The question here is which biaxial strain in the (0001) plane gives VAl (WC type) a density of 4.632 g/cm³, within 0.008 g/cm³, and we settled it with LDA calculations in CP2K. The available runs are restricted to -0.75, 0, +0.75 and +1.5 %, and intermediate settings were not computed.

We started at 0 %, which gives 4.739 g/cm³. The value so far is too high, and since stretching a crystal usually lowers its density, the next run moved to +1.5 %, which gave 4.629 g/cm³.

This is within the tolerance, which ends the search after two runs. Interpolated between the calculated points, the value would be exactly 4.632 g/cm³ at around +1.459 %.